## Locating the share of Sn replaced by Pb at which CoSn2 (I4/mcm) attains a given density

The share of Sn replaced by Pb at which the density of CoSn2 (I4/mcm) attains 11.5 g/cm³, within 0.2 g/cm³, was located by means of PET-OMat-S calculations in UPET. Runs are available at 0, 25, 50, 75 and 100 % and at no other settings.

At 100 %, the initial run gave a value of 12.0 g/cm³. An extreme setting was used for the first run, and its value exceeded the target. The remaining candidates therefore all lay to one side of it. Moving to 75 % gave 11.4 g/cm³. The target is satisfied at 75 %, where the value is 11.4 g/cm³. This required two runs.